Using GPAW 26.7.0 at the r2SCAN level, I search 8 crystals of space group P3m1 that contain iodine for a band gap of 1.65 eV, with a tolerance of 0.09 eV, calculating one candidate at a time.

I use the known mean atomic mass of the candidates, given below, to guide the search.

| candidate | mean atomic mass (u) |
|---|---|
| PdPtAsI | 125.83 |
| Cs3SbAsI9 | 124.11 |
| Ca2AsI | 70.49 |
| Sr2IBr2Cl | 82.90 |
| MgZnPI | 61.89 |
| Zn2PI | 72.16 |
| Cd2PI | 95.67 |
| PdPtSbI | 137.54 |

Among crystals of space group P3m1 that contain iodine, a higher mean atomic mass has mostly gone with a smaller band gap in earlier results, and I rely on this to choose among the candidates.

1. The first candidate is Sr2IBr2Cl, for which I obtain 3.56 eV.
2. Since the value is too high, the next candidate should have a higher mean atomic mass. I take Cs3SbAsI9 (124.11 u), which yields 1.63 eV.

This crystal is the one sought, as its value is close enough to 1.65 eV to meet the tolerance.